The task was to set the share of Te replaced by S so that Bi2Te3 (single layer) had a lattice parameter b of 7.565 Å, within 0.030 Å. Calculations with PBEsol in SIESTA 5.4.2 answered it. The available settings were 0, 33.3, 50, 83.3 and 100 %. No others could be used.

We started at 50 %. The result was 7.183 Å. This was too low. With one run only, the direction was unknown. A run at 83.3 % gave 7.069 Å. The direction was wrong. We tried 33.3 % instead, on the opposite side. The value was 7.354 Å. The last step went the right way but not far enough. The next run was at 0 %. It gave 7.578 Å. That fell within the tolerance. No further run was needed.